The volume per atom of NaF (rock salt) should come to 11.88 Å³ (tolerance 0.07 Å³). The isotropic strain is varied, and each setting is calculated with PBEsol in the unnamed plane-wave code. The available settings are -3, -2.5, -2, -1.5, -1, -0.5, 0, +0.5, +1, +1.5, +2, +2.5 and +3 %, and no others can be run.

Beginning with 0 %, the value comes out at 12.40 Å³. So far the value is too high. Known from physics: a stretched lattice has more volume per atom. Next run uses -0.5 % and gives 12.21 Å³. Drawing a straight line through the two latest results points to roughly -1.37 %. At -1.5 %, the nearest setting, the value is 11.85 Å³. Close enough to 11.88 Å³. Stopped after three runs.